Target: a band gap of 0.577 eV, within 0.030 eV. Candidates: 12 crystals that contain sulfur. Method: PBEsol+D3(BJ) in GPAW, one calculation per candidate. Before these calculations, the crystal structures were relaxed with PBE+D3(BJ).

Already known for all candidates is the mean atomic mass, listed below.

| candidate | structure | mean atomic mass (u) |
|---|---|---|
| Sn4Te5SeS2 | Pm | 104.66 |
| SeS2 | C2 | 47.70 |
| Al2Ga2In4Se5S3 | Pm | 71.48 |
| Ga2In2Se3S | P3m1 | 79.76 |
| CdS | NiAs type | 72.23 |
| Sn2Te3S | P2/m | 108.71 |
| In2Sb2Te5S | P1 | 114.32 |
| Ga6In2Se5S3 | P3m1 | 71.19 |
| Ga3In3Se4S2 | Cm | 77.80 |
| SnSeS | P2_1/m | 76.58 |
| As2Te2S | R3m | 87.42 |
| BiSbTe2S | R3m | 123.60 |

In earlier results for crystals that contain sulfur, a smaller band gap mostly came with a higher mean atomic mass, so the mean atomic mass serves as a guide.

We start with Ga3In3Se4S2. Its band gap comes out at 0.459 eV. Too low, so the next pick has a lower mean atomic mass. That is Ga6In2Se5S3, at 71.19 u, and it comes out at 0.674 eV. A straight line through the last two results puts the target at a mean atomic mass of about 74.17 u. Of the crystals left, CdS comes nearest, at 72.23 u, and gives 0.560 eV. That is a match, which ends the search after three runs.